The question is which of 12 crystals that contain lead has a minimum direct gap of 2.6 eV, to within 0.1 eV. We answer it with PBE calculations in VASP, one candidate at a time.

The table below lists the formation energy of each candidate from earlier calculations.

\begin{tabular}{lrr}
\hline
candidate & structure & formation energy (eV/atom) \\
\hline
Cs2Pb2I3F3 & Pmm2 & -1.75 \\
ZnHgPb6Te8 & P2/m & -0.32 \\
MgPb2SeS2 & Immm & -0.76 \\
Pb7Se5S2 & Immm & -0.56 \\
ZnPb5Se2S4 & C2/m & -0.50 \\
Ca3PbF8 & Cmmm & -3.53 \\
TiPbSO2 & Amm2 & -1.77 \\
Pb5Se4S & Immm & -0.56 \\
HfSn2Pb3O9 & Cmmm & -1.76 \\
HgPbSe2 & P3m1 & -0.28 \\
Zn2Pb2TeS3 & P3m1 & -0.45 \\
Pb5Te4S & R3m & -0.28 \\
\hline
\end{tabular}

In earlier results for crystals that contain lead, the minimum direct gap is mostly smaller where the formation energy is higher. This guides which candidate we examine next.

The first candidate, Pb5Te4S, gives 0.9 eV. The value falls short of the target, and we choose Cs2Pb2I3F3, whose formation energy is lower at -1.75 eV/atom. It gives 2.6 eV. The result identifies this crystal as the one sought.